Reaching a target density in W3MoS8 (P-6m2) by varying the biaxial strain in the (0001) plane

At which biaxial strain in the (0001) plane does the density of W3MoS8 (P-6m2) come to 6.85 g/cm³, within 0.03 g/cm³? This is determined here by calculations with GFN1-xTB, carried out in tblite. Runs can be performed at 0, +1.5, +3 and +4.5 %, and at no settings in between.

A first calculation at 0 % returns 7.30 g/cm³. At this point the result is too high. It is known that stretching a crystal usually lowers its density. This points the search toward +3 %, where the value is 6.95 g/cm³. A straight line through the last two runs reaches the target at about +3.9 %. The nearest available setting is +4.5 %, which gives 6.79 g/cm³. Both neighbouring settings, +3 % and +4.5 %, miss the tolerance, although the target of 6.85 g/cm³ lies between their results. The search therefore reports +4.5 % as the closest, with 6.79 g/cm³. Interpolating linearly between the two results gives an estimate of about +3.9 %.